Target: a density of 5.795 g/cm³ (within 0.200 g/cm³) among 12 crystals that contain carbon. Candidates are calculated one at a time with PBEsol using VASP.

The mean atomic mass is already known for each candidate:

```
candidate             mean atomic mass (u)
TaNbMoC2 (R3m)                        78.8
TaSi5SnC5 (Cm)                        41.7
Zr3Hf2SiCN3 (Imm2)                    71.3
Ti2Mo2CN3 (P3m1)                      42.7
Zr2Hf5C7 (C2/m)                       82.8
SiGePbC (I2_12_12_1)                  80.0
HfTi2Nb2C2N3 (Imm2)                   52.6
MoSiC (I4mm)                          45.3
NbVC2 (R-3m)                          42.0
CrW2MoC4 (Pmm2)                       70.5
Zr2TaC (P6_3/mmc)                     93.9
ZrAlWC (P3m1)                         78.5
```

Within crystals that contain carbon, earlier data link a higher mean atomic mass with a higher density in most cases. This guides the choice, and the rule is not applied beyond crystals that contain carbon.

1. Starting with HfTi2Nb2C2N3, the calculated density is 8.332 g/cm³.
2. The result exceeds the target. Next is TaSi5SnC5, whose mean atomic mass is lower at 41.7 u, and it gives 5.457 g/cm³.
3. Linear estimate: a mean atomic mass of about 43.0 u. The nearest remaining candidate, Ti2Mo2CN3 (42.7 u), gives 7.223 g/cm³.
4. The next candidate, NbVC2, has a lower mean atomic mass of 42.0 u and gives 6.963 g/cm³.

Search ended without a match. The results so far and the search rule place the wanted crystal at a mean atomic mass between 41.7 u and 42.0 u, but none of the untried candidates falls in that range. The closest result was that of TaSi5SnC5, at 5.457 g/cm³.